For MgS (P6_3mc), the biaxial strain in the (0001) plane is adjusted until the calculated density lies within 0.01 g/cm³ of 2.11 g/cm³. All runs use PET-OMAD-S+D3(BJ) in UPET. Only the settings -2.4, -1.2, 0, +1.2 and +2.4 % can be computed.

At 0 % the calculation yields 2.14 g/cm³. Present result: too high. Relevant relation: stretching a crystal usually lowers its density. Next setting: +2.4 %. Result at +2.4 %: 2.09 g/cm³. The linear estimate based on the last two runs is +1.4 %. At +1.2 %, the nearest setting available, the result is 2.12 g/cm³. The deviation from 2.11 g/cm³ is within the tolerance. The search is complete after three runs.